**Searching crystals of three elements for a set longitudinal speed of sound**

The task was to find, among 10 crystals of three elements, one whose longitudinal speed of sound was 4.78 km/s within 0.10 km/s. Candidates were calculated one at a time with MACE-MPA-0 in MACE 0.3.16.

The table gives the mean atomic mass of each candidate, known in advance.

```
candidate     structure  mean atomic mass (u)
Sr4Bi2O          I4/mmm                   112
ZnAlPd     half-Heusler                    66
Pb2TeS           P4/mmm                   144
ZrIn3N4           Pm-3m                    61
Ti3SnC            Pm-3m                    55
ZnPt5Si          P4/mmm                   153
AlGa5N6            P31m                    38
GaInS3              R32                    56
ZnIrAs2             R3m                   102
Pd3PtSi4           Amm2                    78
```

For crystals of three elements, a higher mean atomic mass had mostly come with a lower longitudinal speed of sound in earlier results, so the search followed that trend. For the first candidate, Ti3SnC, the longitudinal speed of sound came out as 6.13 km/s. The value exceeded the target, so we moved to a higher mean atomic mass and took Pd3PtSi4 (78 u), which gave 5.15 km/s. The result was above the target, so ZnIrAs2 came next, at a higher mean atomic mass of 102 u. It gave 2.92 km/s. The search closed after three runs without a result. Judged by the values obtained and the rule guiding the search, the mean atomic mass sought lay between 78 u and 102 u. None of the candidates not yet computed fell within those limits. The closest value was 5.15 km/s, for Pd3PtSi4.